Calculations with VASP 6.6.1 at the PBE level are employed to determine the strain along [001] under uniaxial stress at which the volume per atom of ZrHfO4 (P-4m2) equals 11.46 Å³ within 0.01 Å³. Because runs can be performed only at -1.6, -0.8, 0, +0.8 and +1.6 %, the discussion that follows is confined to these settings.

The search begins at -0.8 %, where the result is 11.31 Å³. The result so far was too low, and since stretching a crystal usually gives it more volume, the next run used 0 %, which gave 11.38 Å³. A straight line through the last two runs reaches the target at about +0.91 %, and the nearest available setting, +0.8 %, gives 11.46 Å³. This value is within the tolerance of the target, so no further runs were needed, and the search was complete after three runs.